The question here is which of 14 point defects in crystals that contain silicon has a maximum gap near the Fermi level of 3.9 eV, within 0.1 eV. The maximum gap near the Fermi level is calculated with r2SCAN in VASP, one candidate at a time. The table below lists the change in volume per atom for each candidate, taken from earlier calculations.

```
candidate,crystal structure,defect,change in volume (%)
SiGeSn2O8,Immm,"F-doped, cell of 24 atoms",3.540
SiGe3O8,P2,"Sb-doped, cell of 24 atoms",5.735
Si3Bi2O9,P6_3/m,"Se-doped, cell of 28 atoms",8.715
Si3Ge5,Pmm2,"Ga-doped, cell of 32 atoms",-0.022
Sc2Si2O7,C2/m,"Pb-doped, cell of 33 atoms",2.460
Zn3Si2GeN6,P31m,"In-doped, cell of 36 atoms",2.695
Si3Ge3N8,P-6,12.5% O,3.626
SiPbC2,P3m1,"Al-doped, cell of 36 atoms",0.618
SiCO4,P2_1,"Ga-doped, cell of 24 atoms",15.145
Si5GeSnC5,R3,"P-doped, cell of 24 atoms",0.089
Si5Ge7,P3m1,"In-doped, cell of 36 atoms",1.670
Si5Ge6Sn,Pm,"B-doped, cell of 24 atoms",-3.424
SnSiO4,P2_1,"Ga-doped, cell of 24 atoms",3.005
Si3Ge,P3m1,"Ga-doped, cell of 36 atoms",0.034
```

Among point defects in crystals that contain silicon, a larger change in volume per atom has mostly gone with a larger maximum gap near the Fermi level in earlier results. That helped decide which candidate to try.

The first calculation, for Ga-doped Si3Ge5, gave 0.7 eV. That is too low, so the next candidate has a larger change in volume per atom: Sb-doped SiGe3O8, with 5.735 %. It gave 2.3 eV. Since the result is below the target, I moved to a larger change in volume per atom and took Se-doped Si3Bi2O9 (8.715 %), which gave 3.4 eV. The value is too low, so the next choice was Ga-doped SiCO4, whose change in volume per atom is larger at 15.145 %. It came out at 5.3 eV. To answer your question: we did not find a match. The rule guiding the search, together with what we have computed, puts the change in volume per atom of the wanted crystal somewhere from 8.715 % to 15.145 %. None of the candidates we have not yet tried lies in that window. The nearest result was that of Se-doped Si3Bi2O9, with 3.4 eV.